A crystal with a prescribed minimum direct gap from among crystals of space group Imm2 that contain arsenic

Which of 11 crystals of space group Imm2 that contain arsenic reaches a minimum direct gap of 0.594 eV, within 0.060 eV? To answer this, I computed the minimum direct gap of one candidate at a time with r2SCAN in GPAW. Before these calculations, I had relaxed all structures with PBEsol. For all candidates the mean atomic mass is available beforehand. I list it in the following table.

| candidate | mean atomic mass (u) |
|---|---|
| AlGa2As3 | 65.2 |
| In3As2P | 87.5 |
| AlIn2SbAs2 | 88.0 |
| Ga3SbAs2 | 80.1 |
| GaIn2As2P | 80.0 |
| Al3As2P | 43.6 |
| Al3AsP2 | 36.3 |
| Al2In3As5 | 77.3 |
| Ga3As2P | 65.0 |
| Al2InAs3 | 65.6 |
| Al5As4P | 46.6 |

Earlier results for crystals of space group Imm2 that contain arsenic show that those with a higher mean atomic mass mostly have a smaller minimum direct gap. I used this trend to guide the choice of candidates. The search opened with Al3AsP2, which yielded 1.920 eV. The result lies above the target, which calls for a higher mean atomic mass. I took Al2In3As5, at 77.3 u, and its calculation gave 0.917 eV. With the result too high, I selected In3As2P, which has a higher mean atomic mass of 87.5 u. It yielded 0.411 eV. A linear estimate from the last two results places the target near a mean atomic mass of 83.8 u. The nearest remaining candidate is Ga3SbAs2, with 80.1 u, which gave 0.590 eV. The crystal thus meets the criterion, and the search was complete after four runs.